The aim was to find the pressure at which the transverse speed of sound of InN (wurtzite) reached 2.642 km/s, within 0.004 km/s. Calculations with PET-OMAD-S in UPET 0.3.1 were used to answer this. The set of settings at which runs could be made was restricted to 0, 1.5, 3 and 6 GPa.

Starting at 0 GPa, the calculated value was 2.654 km/s. A value that was too high came from the first run, which had used the setting at the end of the range. The search therefore continued with 3 GPa on the only side left, and this run gave 2.618 km/s. A linear estimate from the last two runs put the target at about 1.0 GPa, so the next run was made at the nearest available setting, 1.5 GPa. It gave 2.636 km/s. No setting satisfied the tolerance. The results for the neighbouring settings 0 GPa and 1.5 GPa enclosed the target of 2.642 km/s, and the closer one was for 1.5 GPa, at 2.636 km/s. A straight line through both results crossed the target at about 1.0 GPa.

For reference, the runs described above are listed below in the order in which they were made.

```json
[
  {"pressure (GPa)": 0, "transverse speed of sound (km/s)": 2.654},
  {"pressure (GPa)": 3, "transverse speed of sound (km/s)": 2.618},
  {"pressure (GPa)": 1.5, "transverse speed of sound (km/s)": 2.636}
]
```